From a set of 11 crystals that contain niobium, a crystal with a Fermi velocity of 2.69 ×10⁵ m/s, within 0.10 ×10⁵ m/s, is to be found. For this, AM05 calculations in VASP 6.6.1 are carried out on one candidate after another. The geometries were not optimized with the present method. They had been relaxed with PBE in advance.

For all candidates, the mean atomic mass is available beforehand, as listed below.

| candidate | mean atomic mass (u) |
|---|---|
| NbMoN2 (R-3m) | 54.2 |
| TiNbCN (P3m1) | 41.7 |
| NbAlRu2 (P4/mmm) | 80.5 |
| NbVC2 (P-6m2) | 42.0 |
| NbVCN (P3m1) | 42.5 |
| NbRuN2 (P4/mmm) | 55.5 |
| ScNbC2 (R-3m) | 40.5 |
| NbMoCN (P3m1) | 53.7 |
| TaNbCN (P3m1) | 75.0 |
| NbC (NiAs type) | 52.5 |
| NbMo (Cmmm) | 94.4 |

Among crystals that contain niobium, earlier results indicate that a higher mean atomic mass mostly goes with a higher Fermi velocity. The search uses this as a guide.

For NbMoCN, the first candidate, the result is 3.47 ×10⁵ m/s. Since the value exceeds the target, the next candidate should have a lower mean atomic mass. The calculation for NbVCN, whose mean atomic mass is 42.5 u, gives 2.72 ×10⁵ m/s. This crystal is therefore the one sought, and the search ends here.